Problem: at which strain along [010] under uniaxial stress does the uniaxial stress of HfTi3O8 (Cmmm) reach −2.7 GPa, within 0.6 GPa? Calculations with PET-OMat-S in UPET answer this. Runs can be done only at -1.5, -0.75, +0.75 and +1.5 %.

At −1.5 %, the first run gives −6.2 GPa. Next step: +0.75 %, chosen because the value is too low and more stretching needs more tensile stress. This run gives 2.8 GPa.

From the last two runs, a linear estimate gives about −0.62 %. Of the settings available, −0.75 % is nearest: −3.0 GPa. Here the result meets the target of −2.7 GPa within the tolerance, and the search is finished.